# Finding which of the crystals of space group C2/c reach a wanted mean nearest-neighbour distance

The aim is to find which of 11 crystals of space group C2/c has a mean nearest-neighbour distance of 1.822 Å, within 0.020 Å. The mean nearest-neighbour distance is calculated for one candidate at a time, with PBE in VASP 6.6.1. The candidates and their known mean atomic masses are listed below.

```
candidate  mean atomic mass (u)
Sc2AlN3                   26.49
ZnH2SeO5                  25.15
CaAlF5                    23.15
LuTaO4                    69.99
HfNbC2                    73.85
Sc3AlInN5                 34.67
Y2InN3                    55.78
CaAl4O7                   21.67
TiGa2O5                   33.41
TiNbVN3                   38.96
ZnGeO3                    37.20
```

Earlier results for crystals of space group C2/c point to a relation between mean atomic mass and mean nearest-neighbour distance. A higher mean atomic mass mostly comes with a larger mean nearest-neighbour distance. The search is guided by this relation. The first candidate is LuTaO4. Its mean nearest-neighbour distance comes out as 1.968 Å. Since the result lies above the target, a crystal with a lower mean atomic mass is taken next: Y2InN3, at 55.78 u, which gives 2.406 Å. Contrary to expectation, Y2InN3 lies further from the target. This shows that the mean atomic mass alone does not decide the outcome. Since the result lies above the target, a crystal with a lower mean atomic mass is taken next: CaAl4O7, at 21.67 u, which gives 1.812 Å. This value is within the tolerance. The search thus ends after three runs with this crystal.